We seek the thickness of a film with (11-20) faces at which the electron affinity of NaAlSeS (R3m) equals 3.321 eV to within 0.006 eV. The calculations use LDA as implemented in Quantum ESPRESSO 7.5. Runs are limited to 5.4, 9, 12.6 and 16.2 Å, and no intermediate settings are available.

The initial calculation at 5.4 Å yields 3.195 eV. A value that is too low at the outermost setting leaves only one direction for the search. The next run therefore used 12.6 Å, and the value obtained was 3.237 eV. The last step went the right way but not far enough, so the next run is at 16.2 Å, further on. It gives 3.317 eV. With this, the target of 3.321 eV is met within the tolerance, and the search stops here.